We sought the biaxial strain in its plane at which the minimum direct gap of BiSbTe3 (single layer) reached 1.54 eV to within 0.01 eV, using GLLB-SC calculations in GPAW 26.7.0. All structures had first been relaxed with PBEsol. Runs were possible only at 0, +0.8, +1.6 and +2.4 %.

At +0.8 %, the first result was 1.60 eV. Too high, with no direction known from one run: the next run was at +1.6 % and gave 1.57 eV.

A linear estimate from the last two runs put the target near +2.40 %, so we ran at +2.4 %, the closest setting available. It gave 1.54 eV. The value was within the tolerance, which ended the search.